# A wanted ionisation energy sought among films with (11-20) faces

Calculations with r2SCAN in the unnamed code are made for one candidate at a time, to find which of 15 films with (11-20) faces has an ionisation energy of 6.4 eV within 0.1 eV.

The candidates are listed below together with their band gap, taken from earlier calculations.

| candidate | crystal structure | film | band gap (eV) |
|---|---|---|---|
| InP(11-20) | wurtzite | 4.2 Å | 2.292 |
| CdGeAsP(11-20) | R3m | 8.1 Å | 0.367 |
| GaIn2P3(11-20) | P3m1 | 6.1 Å | 0.891 |
| InBPN(11-20) | P3m1 | 5.1 Å | 0.666 |
| AlGaO3(11-20) | R-3 | 9.9 Å | 3.031 |
| CdHg2Te2Se(11-20) | P3m1 | 6.9 Å | 1.266 |
| Y3In2N5(11-20) | R-3m | 3.4 Å | 0.851 |
| Al3GaO6(11-20) | R-3 | 9.8 Å | 4.130 |
| ZnS(11-20) | wurtzite | 7.7 Å | 3.255 |
| Ga4BSb2As3(11-20) | R3m | 4.0 Å | 1.537 |
| Sc2AlInN4(11-20) | R-3m | 6.3 Å | 0.993 |
| GaInSb2(11-20) | R3m | 8.9 Å | 0.885 |
| ZnAlInO4(11-20) | R3m | 6.6 Å | 2.369 |
| GaAlN2(11-20) | R3m | 4.7 Å | 1.752 |
| RbPb2AsBr2(11-20) | P-6m2 | 6.4 Å | 0.851 |

Earlier results for films with (11-20) faces indicate that a larger band gap mostly comes with a higher ionisation energy, and the candidates are chosen with this in mind.

The search starts with RbPb2AsBr2(11-20), giving 4.6 eV. The value lies below the target. The next candidate, ZnAlInO4(11-20), has a larger band gap (2.369 eV) and yields 6.4 eV. The target is met by this crystal, so no further candidates are examined.